The task is to identify which of 12 point defects in crystals that contain bromine has a maximum gap near the Fermi level of 0.9 eV, within 0.1 eV. The maximum gap near the Fermi level is calculated with PBEsol in VASP, one candidate at a time. The distance to the site's neighbours of each candidate is known from earlier calculations and is listed below.

\begin{tabular}{lrrr}
\hline
candidate & crystal structure & defect & mean distance to neighbours (Å) \\
\hline
RbKIBr & P4/mmm & Te-doped, cell of 32 atoms & 3.496 \\
BaSrBrN & R3m & O-doped, cell of 28 atoms & 2.711 \\
Mg2VBr6 & P-31m & 5.56\% Se & 2.522 \\
Ag2IBr & R3m & Cl-doped, cell of 28 atoms & 2.593 \\
SbSeBr & Pnma & I-doped, cell of 24 atoms & 3.129 \\
Mg4AsBr3Cl2 & P-62m & Te-doped, cell of 30 atoms & 2.812 \\
Cs2IBr & P4/mmm & Te-doped, cell of 32 atoms & 3.864 \\
CsRbInAgBr6 & F-43m & Ca-doped, cell of 40 atoms & 2.776 \\
Cs2BrCl & P4/mmm & O-doped, cell of 32 atoms & 3.463 \\
NaBr & rock salt & Pb-doped, cell of 32 atoms & 3.127 \\
Cu4BrCl3 & P3m1 & S-doped, cell of 32 atoms & 2.156 \\
Sb2S2IBr & – & 16.7\% Se, sheet & 2.690 \\
\hline
\end{tabular}

In earlier results for point defects in crystals that contain bromine, the crystals with a larger distance to the site's neighbours mostly also have a larger maximum gap near the Fermi level. The search makes use of this. Pb-doped NaBr is calculated first. Its maximum gap near the Fermi level is 3.9 eV. As the result exceeds the target, the next candidate should have a smaller distance to the site's neighbours. S-doped Cu4BrCl3, at 2.156 Å, is chosen and yields 0.6 eV. As the result falls short of the target, the next candidate should have a larger distance to the site's neighbours. Mg2VBr6 with 5.56% Se, at 2.522 Å, is chosen and yields 0.6 eV. This is too low, so a crystal with a larger distance to the site's neighbours is taken next. The choice is Sb2S2IBr with 16.7% Se, with a distance to the site's neighbours of 2.690 Å, and it gives 1.6 eV. A straight line through the last two results puts the target at a distance to the site's neighbours of about 2.572 Å. Of the remaining candidates, Cl-doped Ag2IBr comes closest, at 2.593 Å, and gives 0.9 eV. Accordingly, this is the crystal sought, and the search is concluded.